**Finding the biaxial strain in the (001) plane that gives KLaTiO4 (P4/nmm) the wanted density**

Question: which biaxial strain in the (001) plane brings the density of KLaTiO4 (P4/nmm) to 4.806 g/cm³, within 0.007 g/cm³? We use r2SCAN calculations in VASP to find out. Pick the setting from this list: -1.6, -0.8, 0, +0.8 and +1.6 %. Other values cannot be run.

At 0 %, the first run gives 4.841 g/cm³. So far the result is too high. We use a known fact here: stretching a crystal usually lowers its density. This points to +0.8 %, which gives 4.807 g/cm³. That meets the target of 4.806 g/cm³. No more runs are needed.